To find which of 10 crystals that contain phosphorus reaches an effective electron mass of 0.33 mₑ (within 0.01 mₑ), candidates were run one by one with PBEsol in the unnamed plane-wave code. Known values of the band gap, from earlier calculations, are as follows.

\begin{tabular}{lrr}
\hline
candidate & structure & band gap (eV) \\
\hline
Mg3P2 & P-3m1 & 1.1 \\
GaInAsP & P-4m2 & 0.4 \\
Mg2Ge2As3P & C2 & 0.9 \\
Ga2CuPSeS & C222\_1 & 0.3 \\
Ga4As3P & Amm2 & 0.7 \\
CaSiP2 & I-42d & 1.1 \\
Ga5SbAs2P2 & Imm2 & 0.4 \\
ZnSnAsP & I2\_12\_12\_1 & 0.3 \\
Ga3CuP2S2 & P-4m2 & 0.7 \\
Al3In3SbAs4P & Cm & 0.6 \\
\hline
\end{tabular}

Within crystals that contain phosphorus, the band gap and the effective electron mass have tended to rise together: those with a larger band gap mostly have a larger effective electron mass. This informs the choice.

Run 1: Mg2Ge2As3P, with 0.09 mₑ.

Too low. Moving to a larger band gap, the next candidate is Mg3P2 (1.1 eV), which gives 0.33 mₑ.

Target of 0.33 mₑ met. This crystal is the one the search was after.